Aim: to find which of 11 crystals of space group Cmcm has a volume per atom of 21.95 Å³, within 0.70 Å³. The volume per atom is calculated with LDA in SIESTA 5.4.2, one candidate at a time. The mean atomic mass of each candidate is already known and is listed below.

```json
[
  {"candidate": "TiAl2", "mean atomic mass (u)": 33.94},
  {"candidate": "BaSi", "mean atomic mass (u)": 82.71},
  {"candidate": "Ge3Sn", "mean atomic mass (u)": 84.15},
  {"candidate": "WS3", "mean atomic mass (u)": 70.00},
  {"candidate": "Ge2Te", "mean atomic mass (u)": 90.95},
  {"candidate": "CuAgO", "mean atomic mass (u)": 62.47},
  {"candidate": "YGe", "mean atomic mass (u)": 80.77},
  {"candidate": "PbTe", "mean atomic mass (u)": 167.40},
  {"candidate": "SiGe3", "mean atomic mass (u)": 61.49},
  {"candidate": "BaGe", "mean atomic mass (u)": 104.98},
  {"candidate": "BaSn", "mean atomic mass (u)": 128.02}
]
```

Earlier work on crystals of space group Cmcm shows that a higher mean atomic mass is mostly found together with a larger volume per atom, and this is used to direct the search.

Candidate 1: PbTe. Result: 32.31 Å³.

Since the value lies above the target, BaGe is chosen for its lower mean atomic mass of 104.98 u. Its result is 30.78 Å³.

The result exceeds the target. The next candidate therefore has a lower mean atomic mass: SiGe3 (61.49 u), which gives 21.92 Å³.

This is the crystal that was sought, and the search ends.